## A survey of crystals that contain boron for a target band gap

Among 13 crystals that contain boron, we seek one whose band gap is 1.7 eV within 0.1 eV, calculating candidates one by one with r2SCAN+D3(BJ)-ATM in the unnamed plane-wave code.

The table below lists the formation energy of each candidate, taken from calculations carried out previously.

| candidate | formation energy (eV/atom) |
|---|---|
| Sc3B5N8 (P3m1) | −0.506 |
| Al2InBAs4 (R3m) | −0.205 |
| AlBPN (P-6m2) | −0.574 |
| In5BN6 (P31m) | −0.162 |
| Sc3Al3Ga2In3BN12 (P3) | −0.984 |
| Sc3Al3Ga3In2BN12 (P3) | −1.059 |
| Al3B5N8 (P3m1) | −0.628 |
| SrB2 (P6/mmm) | 0.092 |
| BP (R-3m) | −0.394 |
| CuBSe2 (I-42d) | −0.188 |
| NaMgBO3 (C2/c) | −2.650 |
| Al2InBSb4 (R3m) | 0.084 |
| ScBN2 (R-3m) | −0.401 |

Among crystals that contain boron, a higher formation energy has generally gone together with a smaller band gap in earlier results. The search makes use of this.

For ScBN2, the first crystal calculated, the band gap is 0.5 eV. To raise the result, a candidate with a lower formation energy is needed, and Sc3Al3Ga3In2BN12 (−1.059 eV/atom) is calculated next, giving 2.1 eV. A straight line through the last two results puts the target at a formation energy of about −0.894 eV/atom. Of the remaining candidates, Sc3Al3Ga2In3BN12 comes nearest (−0.984 eV/atom), and it gives 1.6 eV. The result agrees with the target of 1.7 eV to within the tolerance, so this crystal is the one required.